Among crystals of space group I4/mmm that contain silicon: a crystal with a target transverse speed of sound

A transverse speed of sound of 2.24 km/s is wanted, within 0.10 km/s. The candidates are 13 crystals of space group I4/mmm that contain silicon. Each is calculated in turn, with PBEsol in VASP. The volume per atom of each candidate is known from earlier calculations. The values are listed below.

```
candidate  volume per atom (Å³)
ZrFe2Si2                  13.43
CrSi2                     11.61
ZrPd2Si2                  15.56
MoSi2                     13.28
CaRh2Si2                  16.35
WSi2                      13.38
LuPd2Si2                  16.25
NbSi2                     14.47
HfCo2Si2                  12.96
SrCd2Si2                  21.93
YPd2Si2                   16.63
LaRu2Si2                  17.36
W2MoSi6                   13.35
```

For crystals of space group I4/mmm that contain silicon, earlier results indicate that a larger volume per atom mostly goes with a lower transverse speed of sound. The candidates are chosen with this in mind. The search begins with YPd2Si2. It gives 2.86 km/s. The result is too high. A larger volume per atom is therefore sought. LaRu2Si2 is chosen (17.36 Å³), and it gives 3.20 km/s. Against the rule of thumb, LaRu2Si2 led away from the target. Clearly, the volume per atom does not decide everything. Further candidates are tried. Since the result exceeds the target, SrCd2Si2 follows, its volume per atom being larger at 21.93 Å³. The result is 2.25 km/s. This is the crystal that was looked for, and the search ends.